Target: a surface energy of 2.90 J/m² (within 0.10 J/m²) among 14 films that contain vanadium. Candidates are calculated one at a time with PBE using Quantum ESPRESSO.

Earlier calculations provide the mean nearest-neighbour distance for all candidates, as shown here.

| candidate | crystal structure | film | mean nearest-neighbour distance (Å) |
|---|---|---|---|
| TiVC2(11-20) | R-3m | 7.5 Å | 2.0249 |
| TaVN2(100) | Imm2 | 7.2 Å | 2.0563 |
| Ta2VC3(001) | Immm | 18.6 Å | 2.1459 |
| VO2(100) | P4_2/mnm | 6.9 Å | 1.8394 |
| VBiN2F2(010) | Cmmm | 15.1 Å | 2.0025 |
| TiVWN3(010) | Amm2 | 8.5 Å | 2.0558 |
| Nb2VN3(100) | Pmn2_1 | 4.4 Å | 2.0458 |
| Zr3Ti2VC6(010) | C2/m | 14.3 Å | 2.1416 |
| NbVN2(11-20) | P3m1 | 4.7 Å | 1.8979 |
| V3B2(100) | P4/mbm | 5.7 Å | 2.0250 |
| VCo2Si(110) | Heusler | 4.0 Å | 2.3172 |
| Nb3VC2N2(11-20) | P-6m2 | 9.1 Å | 2.0470 |
| TaVO5(100) | Pmn2_1 | 5.6 Å | 1.7632 |
| VC(001) | rock salt | 4.2 Å | 2.0013 |

Within films that contain vanadium, earlier data link a larger mean nearest-neighbour distance with a higher surface energy in most cases. This guides the choice, and the rule is not applied beyond films that contain vanadium.

The first candidate is TaVN2(100), with a surface energy of 3.05 J/m². The next candidate, Nb3VC2N2(11-20), has a smaller mean nearest-neighbour distance of 2.0470 Å and gives 1.65 J/m². Below target, so a larger mean nearest-neighbour distance is needed. TiVWN3(010), at 2.0558 Å, gives 2.81 J/m². This crystal is the one sought, and the search ends after three runs.